At what strain along [0001] under uniaxial stress is the mean nearest-neighbour distance of Ga2O3 (R-3c) 1.9301 Å, to within 0.0005 Å? We find out with PBEsol calculations in Quantum ESPRESSO. Runs are possible only at -2, -1, 0, +1 and +2 %.

We start at -2 % and get 1.9282 Å.

The current result is too low. It is known that stretching a crystal usually moves its atoms apart. This points to -1 %, which gives 1.9301 Å. This meets the target of 1.9301 Å within the tolerance, and the search stops.